Finding the strain along [001] under uniaxial stress that gives HfNb4N5 (I4/mmm) its wanted density

At which strain along [001] under uniaxial stress does the density of HfNb4N5 (I4/mmm) reach 9.183 g/cm³, within 0.007 g/cm³? Calculations with MACE-MPA-0 in MACE 0.3.16 answer this. The available runs use -0.75, 0, +0.75 and +1.5 %, and nothing lies in between.

The search begins at +0.75 %, which gives 9.163 g/cm³. At this point the value is too low. The next run uses −0.75 %, because stretching a crystal usually lowers its density, and it gives 9.230 g/cm³. The last two runs, joined by a straight line, point to about +0.30 %. At 0 %, the nearest available setting, we find 9.197 g/cm³. The search ends without a setting that fits. The results for the neighbours 0 % and +0.75 % enclose the target of 9.183 g/cm³, but each misses it by more than the tolerance. The best available choice is 0 %, which gives 9.197 g/cm³, while a straight line between the two points reaches 9.183 g/cm³ at about +0.31 %.